Goal: find the biaxial strain in the (001) plane at which the volume per atom of Co2SiO4 (spinel) reaches 9.865 Å³, within 0.030 Å³. Calculated with rigid-ion Morse in LAMMPS. The available settings are -3, -1.5, 0, +1.5 and +3 %. Nothing in between can be run.

Started at 0 %. Result: 9.693 Å³.

So far the value is too low. We know that stretching a crystal usually gives it more volume. That points to +1.5 %, which gives 9.859 Å³.

This is within the tolerance of the target. The search ends.